This search goes through 9 crystals that contain boron one at a time, calculating the minimum direct gap with PBE in FLEUR, until one reaches 1.024 eV within 0.200 eV. These runs used structures relaxed previously with PBEsol.

Below, for each candidate, is its mean atomic mass, which is known beforehand.

| candidate | structure | mean atomic mass (u) |
|---|---|---|
| AlBP2 | P-4m2 | 24.93 |
| BN | wurtzite | 12.41 |
| AlB2AsP2 | I-4m2 | 30.91 |
| ScGaB2N4 | P-42m | 24.04 |
| B6Sb | R-3m | 26.66 |
| GaBSbP | P3m1 | 58.32 |
| ScB3N4 | P3m1 | 16.68 |
| B2Te5 | I4/m | 94.23 |
| AlBN2 | Pmc2_1 | 16.45 |

As a guide: in earlier results for crystals that contain boron, a higher mean atomic mass usually came with a smaller minimum direct gap.

Starting with BN: 8.310 eV. Above target, hence a candidate with a higher mean atomic mass: B2Te5, with 94.23 u, giving 0.929 eV. That is the one. Two runs in all.